## Screening of films that contain silicon for a target ionisation energy

Sought: a crystal, out of 16 films that contain silicon, whose ionisation energy is within 0.10 eV of 7.93 eV. Method: PW91. Program: GPAW. One candidate per run. The calculations used structures previously relaxed with PBE. Values of the band gap from earlier calculations are given for each candidate in the table below.

| candidate | crystal structure | film | band gap (eV) |
|---|---|---|---|
| TiSiO4(100) | Cmmm | 15.7 Å | 0.94 |
| Si3Ge4SnPbC(010) | Cm | 3.9 Å | 0.59 |
| Si15P2N18(0001) | – | 7 Å, P at the surface | 1.47 |
| Cd2Si2As3P(11-20) | – | 8 Å, P at the surface | 0.39 |
| CdSiAs2(11-20) | – | 8 Å, As at the surface | 0.34 |
| SiSn(11-20) | R-3m | 8.5 Å, H-capped | 0.85 |
| SiO2(001) | P4_12_12 | 7.1 Å | 3.93 |
| Si15As2N18(0001) | – | 7 Å, As at the surface | 1.15 |
| Si15Sb2N18(0001) | – | 7 Å, Sb at the surface | 1.47 |
| Si5Sn(11-20) | P3m1 | 6.0 Å, H-capped | 1.49 |
| Cd2Si2BiAs3(11-20) | – | 8 Å, Bi at the surface | 0.23 |
| ZnSiP2(110) | I-42d | 17.2 Å | 0.93 |
| Si3Ge4C(11-20) | P3m1 | 7.6 Å | 0.34 |
| SiGe(110) | zinc blende | 9.9 Å, H-capped | 1.21 |
| SiGeO4(110) | C222_1 | 10.2 Å | 3.96 |
| Si3N4(0001) | P6_3/m | 4.4 Å | 1.24 |

Trend for films that contain silicon from earlier results: larger band gap, mostly higher ionisation energy. The search follows this trend.

The first candidate is TiSiO4(100). Its ionisation energy comes out as 7.58 eV. The value is below the target. The next candidate, Si3N4(0001), has a larger band gap (1.24 eV) and gives 5.90 eV. The result for Si3N4(0001) moved away from the target, against the rule of thumb. The band gap is therefore not all that counts. The search continues. Since the result falls short of the target, the search turns to SiO2(001), whose band gap is larger, at 3.93 eV. Its result is 7.90 eV. This meets the target within the tolerance, and the search among the crystals ends here.